A search over crystals that contain nickel for a chosen density

We search 11 crystals that contain nickel for a density of 7.837 g/cm³, allowing a deviation of 0.400 g/cm³. The calculations, one candidate at a time, use RPBE in VASP.

To guide the choice, the table below lists the mean atomic mass of each candidate, which is already known.

| candidate | structure | mean atomic mass (u) |
|---|---|---|
| AlNi3 | Cu3Au type | 50.77 |
| NiO | rock salt | 37.35 |
| FeNi3 | Cu3Au type | 57.98 |
| LuNiC2 | Amm2 | 64.42 |
| NiSi2 | fluorite | 38.29 |
| NiPdIrWMo | Cm | 127.42 |
| AlNi | CsCl type | 42.84 |
| NiPdIrWMo | P-3m1 | 127.42 |
| Ni3Si | Cu3Au type | 51.04 |
| ZrNi3 | P6/mmm | 66.83 |
| NiP | zinc blende | 44.83 |

Among crystals that contain nickel, earlier results show that the density is mostly higher when the mean atomic mass is higher, which gives us a sensible order in which to test the candidates. As a first candidate we take FeNi3, which gives 8.379 g/cm³. The result lies above the target. Following the rule of thumb, we pick a crystal whose mean atomic mass is lower, namely AlNi3 (50.77 u), and obtain 7.230 g/cm³. From the last two results, a linear estimate gives a mean atomic mass of roughly 54.58 u. Among the candidates left, Ni3Si is nearest with 51.04 u. The result is 7.684 g/cm³. This crystal is therefore the one we were looking for, and the search ends here.